### Determination of the share of Ge replaced by Si at which Ge4Sn (C2/m) attains a specified volume per atom

Calculations with GFN1-xTB in tblite are used to establish the share of Ge replaced by Si that gives Ge4Sn (C2/m) a volume per atom of 23.6 Å³, to within 0.1 Å³. No settings other than 0, 12.5, 50, 87.5 and 100 % are available for runs.

The initial run is carried out at 50 % and gives 24.6 Å³. The value is above the target, and the direction of change is not yet known, so 100 % is tried next. It gives 23.6 Å³. With this result inside the tolerance, the search is complete after two runs.